Using HSE06@PBE in GPAW, we search for the shear strain between [110] and [001] that brings the band gap of BaSrHf2O6 (P4/mmm) to 5.285 eV, accepting any result within 0.010 eV. Before these calculations, the structures had already been relaxed with r2SCAN. The setup allows runs at 0, +1.2, +2.4 and +3.6 % only, and nothing in between.

Our first calculation was done at 0 %. It gives 5.431 eV. The first run already used the setting at the end of the range, and its value came out too high. Only settings on one side remain, so the next run used +2.4 %, which gave 5.317 eV.

From a linear estimate through the last two points, the target lies near +3.1 %. We ran the closest available setting, +3.6 %, and obtained 5.250 eV. The search ends without a match. The target, 5.285 eV, falls between the results for the neighbouring settings +2.4 % and +3.6 %, and both lie outside the tolerance. We report +2.4 %, with 5.317 eV, as the closest. A linear interpolation suggests the target would be reached at about +3.0 %.